Here is our question. At which strain along [0001] under uniaxial stress does the uniaxial stress of Mg8SeS7 (P3m1) reach −0.3 GPa, within 0.1 GPa? We answer it with PET-OMat-S calculations in UPET. Keep in mind that only a few settings are available. They are -1, -0.5, +0.5 and +1 %.

We begin at +0.5 %. The first run gives 0.3 GPa. The current value is too high. Here the physics helps, since more stretching needs more tensile stress. The next setting is therefore −0.5 %. It gives −0.3 GPa. This is within the tolerance. So the search stops here.